At which thickness of a film with (001) faces does BaO2 (I4/mmm) reach a band gap of 2.480 eV, within 0.010 eV? We determine this by optB86b-vdW calculations with VASP. Before these calculations, all structures were relaxed with r2SCAN. In this protocol, the allowed settings are fixed to 6.8, 10.1, 13.5 and 16.9 Å. Intermediate settings cannot be run.

We start at 13.5 Å and obtain 2.424 eV. That is too low. With one run we cannot tell which way to go, so a second run is made at 10.1 Å. It gives 2.483 eV. Since this value is within the tolerance, we stop here, after two runs.